Finding the biaxial strain in the (001) plane that gives TiTa2NbC4 (P2/m) a target mean nearest-neighbour distance

Calculations with PET-MAD-S 1.6 in UPET are used to find out at which biaxial strain in the (001) plane the mean nearest-neighbour distance of TiTa2NbC4 (P2/m) equals 2.211 Å, to within 0.001 Å. Calculations are possible at -0.75, 0, +0.75 and +1.5 %. Settings in between these values are not covered.

The search starts at −0.75 %, where the result is 2.204 Å. So far the value is too low. It is known that stretching a crystal usually moves its atoms apart, and this points to 0 % as the next setting. The run there returns 2.210 Å. This value matches 2.211 Å within the tolerance, which ends the search.